Finding the biaxial strain in the (001) plane that gives ZnS (zinc blende) a chosen minimum direct gap

For ZnS (zinc blende), what biaxial strain in the (001) plane gives a minimum direct gap of 1.803 eV within 0.009 eV? Calculations with PBEsol, done in CP2K, will tell us. The available settings are -2, -1, 0, +1 and +2 %. Any answer therefore has to be one of these values.

We begin at -1 % and obtain 1.977 eV. This is too high, and a single run does not tell us which way to go. So we make a second run, at 0 %, which gives 1.972 eV. We moved in the right direction but stopped short of the target. Going on to +1 % gives 1.886 eV. A straight line through the last two runs reaches the target at about +2.0 %. The nearest available setting is +2 %, which gives 1.805 eV. That is close enough to the target of 1.803 eV, and no further runs were needed. In total the search took four runs.

For reference, all of these runs are collected in the following table, in the order they were carried out.

<table>
<tr><th>strain (%)</th><th>minimum direct gap (eV)</th></tr>
<tr><td>-1</td><td>1.977</td></tr>
<tr><td>0</td><td>1.972</td></tr>
<tr><td>1</td><td>1.886</td></tr>
<tr><td>2</td><td>1.805</td></tr>
</table>